Among 16 films that contain lead, one is sought whose electron affinity lies within 0.060 eV of 3.333 eV. Candidates are calculated one after the other, using PBE in Quantum ESPRESSO.

Earlier calculations provide these values of the band gap:

```
candidate,crystal structure,film,band gap (eV)
Pb5SeS4(100),C2/m,12.3 Å,1.00
PbS(001),rock salt,6.0 Å,1.65
Si5PbC6(10-10),P31m,14.4 Å,1.57
MgPbO2(100),P4/nmm,6.4 Å,2.13
Pb5TeS4(100),C2/m,12.4 Å,0.81
PbF2(111),fluorite,10.4 Å,4.26
CdPb3S4(11-20),R-3m,8.3 Å,1.64
SnPb2Se2S(11-20),P3m1,6.5 Å,0.52
SnPb4Se5(11-20),R-3m,4.4 Å,1.39
PbSb2O6(11-20),P-31m,5.4 Å,2.53
SnPbTeSe(11-20),R3m,8.9 Å,0.86
Sn3PbO8(010),Cmmm,10.4 Å,0.27
Pb4TeS3(100),C2/m,14.2 Å,1.34
ZnCu2PbS4(100),I-4,5.5 Å,0.66
Pb3SeS2(100),C2/m,12.9 Å,1.04
Pb4SeS3(10-10),R-3m,3.7 Å,1.01
```

Earlier results for films that contain lead show that a larger band gap mostly goes with a smaller electron affinity. This guides the choice of candidates. First candidate: Pb4TeS3(100), with an electron affinity of 4.077 eV. This is too high. A crystal with a larger band gap is next: MgPbO2(100), with 2.13 eV. It gives 3.374 eV. The search ends with this crystal, after two runs. Its result is within the tolerance.